Among 16 crystals that contain tin, one with a density within 0.20 g/cm³ of 5.77 g/cm³ is sought. Calculations are performed with PBEsol in VASP for a single candidate at a time. Known values of the mean atomic mass are listed for each candidate in the table below.

```
candidate          structure  mean atomic mass (u)
InCuSn                  Amm2                    99
CdAg2Sn                F-43m                   112
Cd2SnTeSe2              P3m1                   105
Sn5Pb3                  C222                   152
SnP                     I4mm                    75
FeCu2SnS4               Fmm2                    54
Ca6GeSnO2             P4/mmm                    46
PtSnO4                  P2/m                    63
Sn2PbTe3               P-3m1                   138
CsSnCl3     cubic perovskite                    72
Si2Sn3C3                P3m1                    56
AlCoRuSn                P4mm                    76
Na2Mg5Sn3             I4/mmm                    52
Ba3HfSn2O9            P4/mmm                    65
HfSn3Se8               Pm-3m                    97
SiSn               NiAs type                    73
```

Earlier results for crystals that contain tin show that those with a higher mean atomic mass mostly have a higher density. This guides the choice of candidates. Starting with SiSn, one obtains a density of 5.55 g/cm³. The value is below the target. A higher mean atomic mass is therefore sought, and AlCoRuSn (76 u) is calculated next, giving 9.13 g/cm³. Since the result is too high, the search moves to a lower mean atomic mass. The candidate SnP, whose mean atomic mass is 75 u, gives 5.74 g/cm³. This result matches the target within the tolerance, so the crystal is the one being looked for. The search required three runs.